The question here is at which pressure the lattice parameter c of Ba2Zr3PbO9 (P4/mmm) reaches 12.434 Å, within 0.010 Å. Calculations with PBEsol in the unnamed code are used to answer it. Only the settings 0, 2.5, 5, 7.5 and 10 GPa can be used for the calculations.

At 10 GPa, the first calculation gives 12.277 Å. The value so far is too low. Since pressure usually shortens the lattice parameters, the next run moves to 5 GPa, which gives 12.381 Å. Drawing a straight line through the last two results gives about 2.5 GPa for the target. The closest setting that can be run is 2.5 GPa. It gives 12.438 Å. The value falls within the tolerance of the target, which completes the search in three runs.